The question is at which pressure the minimum direct gap of GaAl3N4 (Pm-3m) reaches 2.517 eV, within 0.020 eV. I approached it with PBE calculations in FLEUR MaX-R8.1. The crystal structures had been relaxed with PBEsol before these calculations. It should be said that the calculations are restricted to 0, 4, 8 and 16 GPa.

At 0 GPa, the calculation gives 2.042 eV. With the first run at the end of the available range giving a value that is too low, all remaining settings lie on one side of it. Of these, 8 GPa is tried next and gives 2.296 eV.

A straight line through the last two runs reaches the target at about 15.0 GPa. The nearest available setting is 16 GPa, which gave 2.528 eV. The result is within the tolerance, which ends the search after three runs.